Exercise: which of 9 crystals of three elements has a shear modulus of 48 GPa, within 5 GPa? The shear modulus is calculated with GFN1-xTB in tblite, one candidate at a time.

The table lists the mean nearest-neighbour distance for each candidate. These values come from earlier calculations.

```
candidate         mean nearest-neighbour distance (Å)
AlGa5As6 (P31m)                                  2.46
ZnAg6Cl8 (Fm-3m)                                 2.62
Cu2ICl (R-3m)                                    2.70
TiSi3C4 (P-4m2)                                  1.92
TaSi5C6 (P3m1)                                   1.94
HfSi5N8 (R-3m)                                   1.86
B4PN3 (P-43m)                                    1.67
V4CN3 (Pmmm)                                     2.03
Si8GeC (Imm2)                                    2.31
```

To choose, we look at earlier results for crystals of three elements. There, a lower shear modulus mostly goes with a larger mean nearest-neighbour distance.

First we calculate AlGa5As6. This gives 28 GPa. The value is below the target. The next candidate should have a smaller mean nearest-neighbour distance. We take Si8GeC, whose mean nearest-neighbour distance is 2.31 Å. The result is 51 GPa. So this is the crystal we wanted. The search took two runs.